Calculations with LDA, performed in GPAW, are used to determine the thickness of a film with (10-10) faces at which Al3Cu2 (P-3m1) attains a work function of 4.64 eV, to within 0.01 eV. The structures used here are those obtained from a previous relaxation with PBE. The set of settings at which calculations were possible is limited to 3.6, 7.2, 10.8 and 14.4 Å.

The first calculation, at 10.8 Å, gives 4.75 eV.

This value is too high. Since a single run does not indicate in which direction to proceed, a second calculation is made at 3.6 Å, which yields 4.53 eV.

The target falls between the values found at 3.6 Å and 10.8 Å. An intermediate setting, 7.2 Å, is chosen next and gives 4.63 eV.

Since this agrees with the target of 4.64 eV to within the tolerance, the search concludes after three runs.